# Which of the crystals that contain zinc has the wanted volume per atom

This section searches 11 crystals that contain zinc for one with a volume per atom of 25.505 Å³. A deviation of 0.400 Å³ is allowed. Each candidate is calculated separately with r2SCAN+D3(BJ)-ATM+SOC in the unnamed plane-wave code. The mean atomic mass is already known for every candidate. It is listed in the table below.

<table>
<tr><th>candidate</th><th>structure</th><th>mean atomic mass (u)</th></tr>
<tr><td>ZnS</td><td>zinc blende</td><td>48.72</td></tr>
<tr><td>ZnTe</td><td>zinc blende</td><td>96.49</td></tr>
<tr><td>Zn3Be3Te4Se2</td><td>P1</td><td>74.29</td></tr>
<tr><td>ZnSe</td><td>zinc blende</td><td>72.18</td></tr>
<tr><td>HgZnTe2</td><td>R3m</td><td>130.29</td></tr>
<tr><td>Zn5CdTe6</td><td>P31m</td><td>100.41</td></tr>
<tr><td>ZnBeTe2</td><td>R3m</td><td>82.40</td></tr>
<tr><td>ZnBeTeSe</td><td>P1</td><td>70.24</td></tr>
<tr><td>ZnO</td><td>zinc blende</td><td>40.69</td></tr>
<tr><td>ZnBeSe2</td><td>R3m</td><td>58.08</td></tr>
<tr><td>Zn3Be3TeSe5</td><td>Cm</td><td>62.14</td></tr>
</table>

We use a trend to guide the search. For crystals that contain zinc, earlier results link a higher mean atomic mass to a larger volume per atom in most cases.

The first crystal to be calculated is ZnTe. It gives 28.188 Å³.

This is too high. The next choice is Zn3Be3Te4Se2, which has a lower mean atomic mass of 74.29 u. Its result is 23.292 Å³.

A straight line through the last two results puts the target at a mean atomic mass of about 84.32 u. Of the remaining candidates, ZnBeTe2 comes nearest, with 82.40 u. It gives 25.238 Å³.

The target of 25.505 Å³ is met within the tolerance. The search over crystals took three runs.